Matching a target minimum direct gap among crystals that contain lead

Which of 13 crystals that contain lead had a minimum direct gap of 1.6 eV, to within 0.1 eV, was determined by calculating one candidate at a time with PBE in GPAW. Before these calculations, all structures had been relaxed using r2SCAN.

The table below gave the known mean atomic mass of each candidate.

| candidate | structure | mean atomic mass (u) |
|---|---|---|
| Pb2OF2 | Cmmm | 93.68 |
| Pb6SeS5 | P-6m2 | 123.54 |
| CsPbBr3 | cubic perovskite | 115.96 |
| SrTi3Pb2O9 | Amm2 | 52.64 |
| ZnPb2Te2Se | P3m1 | 135.66 |
| SnPbI2F2 | P4mm | 102.95 |
| HgPb3S4 | P3m1 | 118.80 |
| ZrSnPb2O6 | Fm-3m | 72.03 |
| Sr2ZrPbO6 | Fm-3m | 56.97 |
| Pb2SeS | P4/nmm | 131.36 |
| Ba2ZrPbO6 | Fm-3m | 66.91 |
| PbZrO3 | Amm2 | 69.28 |
| Pb3As2O8 | C2 | 69.19 |

In earlier results for crystals that contain lead, those with a higher mean atomic mass had mostly shown a smaller minimum direct gap. The candidates were selected on this basis. The search started with ZnPb2Te2Se, for which the result was 0.9 eV. The result fell short of the target, and CsPbBr3, whose mean atomic mass was 115.96 u, was chosen for its lower mean atomic mass. It gave 1.6 eV. With this result, the crystal that had been sought was found after two runs.